**Selecting a crystal by ionisation energy among films that contain mercury**

r2SCAN calculations in the unnamed plane-wave code are run one candidate at a time to find which of 11 films that contain mercury has an ionisation energy of 5.086 eV, within 0.030 eV. Values of the band gap from earlier calculations are collected below for all candidates.

| candidate | crystal structure | film | band gap (eV) |
|---|---|---|---|
| ZnHgS2(10-10) | P6_3mc | 3.4 Å | 1.7 |
| GaHgSbTe(11-20) | R3m | 6.6 Å | 0.5 |
| CdHg2Te2Se(11-20) | P3m1 | 9.2 Å | 1.2 |
| ZnCd2Hg3Te3S3(010) | Cm | 13.0 Å | 0.8 |
| Mg2CdHgTe4(11-20) | P3m1 | 6.9 Å | 2.2 |
| HgP4(010) | P2_1/c | 10.4 Å | 0.7 |
| BeCdHgSe3(11-20) | P3m1 | 8.1 Å | 1.7 |
| Ga2HgSe2(010) | – | 9 Å, Se at the surface | 1.1 |
| Cd2HgSeS2(010) | Cm | 4.1 Å | 2.0 |
| Cd4HgTe4Se(100) | Imm2 | 9.1 Å | 1.6 |
| Cd3Hg2Se2S3(11-20) | R3m | 4.3 Å | 1.9 |

The choice is guided by earlier results for films that contain mercury: those with a larger band gap mostly have a higher ionisation energy.

First, ZnHgS2(10-10) is calculated, giving 5.643 eV. HgP4(010) follows, as its band gap of 0.7 eV is smaller and the last result was too high. The result is 5.101 eV. With the target of 5.086 eV met within the tolerance, this crystal is the one that was looked for.